# Exercise: choosing among crystals that contain oxygen by density

Exercise: which of 15 crystals that contain oxygen has a density of 6.13 g/cm³, within 0.20 g/cm³? The density is calculated with r2SCAN in the unnamed code, one candidate at a time.

The mean atomic mass of each candidate is already known:

| candidate | structure | mean atomic mass (u) |
|---|---|---|
| LiPb2BiO6 | P4/mmm | 73 |
| TiO | P-62m | 32 |
| Mg3Zn2O5 | Immm | 28 |
| BaSrZrSnO6 | P4_2/mmc | 53 |
| Y6O | P-31m | 78 |
| InWO3 | cubic perovskite | 69 |
| Ca2ZnO3 | P-3m1 | 32 |
| Zn2CdWO6 | Imm2 | 52 |
| HfSiO4 | I4_1md | 45 |
| Li2MgMn3O8 | R-3m | 24 |
| BaHfCr2O7 | Imma | 48 |
| ScAuO2 | R-3m | 68 |
| Li4GeCO6 | C2 | 17 |
| MgZn2Cd3O6 | P3m1 | 49 |
| ZrNb2Pb3O9 | Cmmm | 70 |

Earlier results for crystals that contain oxygen show mean atomic mass and density mostly rising together: a higher mean atomic mass, a higher density. The next candidate is chosen accordingly. The search begins with Ca2ZnO3, giving 4.37 g/cm³. Too low, so the next pick has a higher mean atomic mass: Zn2CdWO6, 52 u, giving 5.79 g/cm³. Linear estimate from the last two results: a mean atomic mass of about 57 u. The closest remaining candidate is BaSrZrSnO6, at 53 u. It gives 6.24 g/cm³. The search ends here: this crystal is the one sought, after three runs.